# Setting the biaxial strain in the (001) plane to reach a wanted density for Nb3W3C2N4 (Cm)

Here is a search problem. For Nb3W3C2N4 (Cm), at which biaxial strain in the (001) plane does the density come to 11.712 g/cm³ within 0.020 g/cm³? The runs use PBE in VASP. For this exercise, a calculation can be done at 0, +0.75, +1.5 and +2.25 %, but not in between or beyond these values.

Run one is at 0 % and yields 11.953 g/cm³. With the result too high, we use a piece of physics: stretching a crystal usually lowers its density. That puts the next setting at +0.75 %, and the calculation gives 11.834 g/cm³.

The last two runs define a straight line that meets the target at around +1.52 %. At +1.5 %, the closest setting, we get 11.714 g/cm³. This is within the tolerance. The answer is +1.5 %, with 11.714 g/cm³, found after three runs.